### Selection from crystals that contain strontium by formation energy

Among 13 crystals that contain strontium, one with a formation energy of -2.300 eV/atom, within 0.090 eV/atom, was sought. Each candidate was calculated in turn with PBEsol in the unnamed code.

For each candidate the volume per atom was known from earlier calculations, as listed in the following table.

<table>
<tr><th>candidate</th><th>volume per atom (Å³)</th></tr>
<tr><td>SrCaSbI (P4/mmm)</td><td>34.47</td></tr>
<tr><td>Ba2SrRuS6 (R-3)</td><td>24.91</td></tr>
<tr><td>SrCa3O4 (Pm-3m)</td><td>14.45</td></tr>
<tr><td>Sr2TiGeO6 (P-3m1)</td><td>12.89</td></tr>
<tr><td>SrPtSb (P-6m2)</td><td>26.12</td></tr>
<tr><td>SrSnSe3 (P6_3/mmc)</td><td>27.26</td></tr>
<tr><td>Sr2VO4 (I4/mmm)</td><td>12.81</td></tr>
<tr><td>SrSc2ZrO6 (Pmc2_1)</td><td>12.03</td></tr>
<tr><td>SrGeO3 (cubic perovskite)</td><td>11.00</td></tr>
<tr><td>NaSr (CsCl type)</td><td>44.19</td></tr>
<tr><td>SrMoTeO6 (P312)</td><td>14.68</td></tr>
<tr><td>SrAs2O6 (P-31m)</td><td>12.47</td></tr>
<tr><td>BaNa4SrCd2Sb4 (Pm)</td><td>29.58</td></tr>
</table>

For crystals that contain strontium, a larger volume per atom had mostly gone with a higher formation energy in earlier results, and this was used to decide which candidate to try. The first candidate was BaNa4SrCd2Sb4, with a formation energy of -0.618 eV/atom. The result was too high. Next came SrAs2O6, with a smaller volume per atom of 12.47 Å³, which gave -1.868 eV/atom. Too high, so the search moved to a smaller volume per atom, choosing SrGeO3 at 11.00 Å³. It gave -2.320 eV/atom. This was the crystal that was sought, and the search stopped after three runs.